**Search for a target volume per atom among crystals that contain thallium**

Which of 13 crystals that contain thallium has a volume per atom of 20.932 Å³, within 1.000 Å³? Candidates are calculated one at a time with PBE in GPAW 26.7.0.

For all candidates the mean atomic mass is known in advance. The values are:

```json
[
  {"candidate": "VTl2CS", "structure": "P-6m2", "mean atomic mass (u)": 101},
  {"candidate": "CsTlBrCl", "structure": "P4mm", "mean atomic mass (u)": 113},
  {"candidate": "NaTl", "structure": "Fd-3m", "mean atomic mass (u)": 114},
  {"candidate": "ZnCrTlFe", "structure": "P4mm", "mean atomic mass (u)": 94},
  {"candidate": "KTiTlF6", "structure": "P3m1", "mean atomic mass (u)": 45},
  {"candidate": "TaTlPb2O6", "structure": "Fm-3m", "mean atomic mass (u)": 90},
  {"candidate": "GaTlTeS", "structure": "Pm", "mean atomic mass (u)": 108},
  {"candidate": "TlAs", "structure": "zinc blende", "mean atomic mass (u)": 140},
  {"candidate": "CsTlI3", "structure": "Fm-3m", "mean atomic mass (u)": 144},
  {"candidate": "TlCu7O4", "structure": "P2/m", "mean atomic mass (u)": 59},
  {"candidate": "Tl2O3", "structure": "R-3c", "mean atomic mass (u)": 91},
  {"candidate": "TlCl", "structure": "CsCl type", "mean atomic mass (u)": 120},
  {"candidate": "TlSe", "structure": "P6_3/mmc", "mean atomic mass (u)": 142}
]
```

For crystals that contain thallium, earlier results indicate that the volume per atom is mostly larger when the mean atomic mass is higher. This rule guided the next choice. The search begins with CsTlBrCl, which gives 43.058 Å³. Because the result is too high, TlCu7O4 is calculated next, as its mean atomic mass of 59 u is lower. It gives 15.094 Å³. The result is too low, so a crystal with a higher mean atomic mass is chosen next: TaTlPb2O6, with 90 u. It gives 14.869 Å³. The rule of thumb fails for TaTlPb2O6, whose result is further from the target. So the mean atomic mass is not the only relevant quantity. Because the result is too low, VTl2CS is calculated next, as its mean atomic mass of 101 u is higher. It gives 20.483 Å³. This is the crystal being searched for, and the search ends after four runs.